This section determines, by PET-MAD-S 1.6 calculations in UPET, the share of Sn replaced by Hf that brings the density of Sn4TeSe2S5 (Cm) to 5.293 g/cm³ within 0.080 g/cm³. The set of permitted settings is restricted to 0, 25, 50, 75 and 100 %.

Run 1: at 75 %, result 6.105 g/cm³. This is too high. A single run does not show the direction of change, so a second run is made at 50 %, giving 5.703 g/cm³.

Assuming a straight line through the last two results, the target lies near 25 %. The run is made at the closest available setting, 25 %, and gives 5.306 g/cm³. The tolerance is met, and no further runs are needed. The search took three runs.

All runs described above are listed below in the order in which they were made.

| share replaced (%) | density (g/cm³) |
|---|---|
| 75 | 6.105 |
| 50 | 5.703 |
| 25 | 5.306 |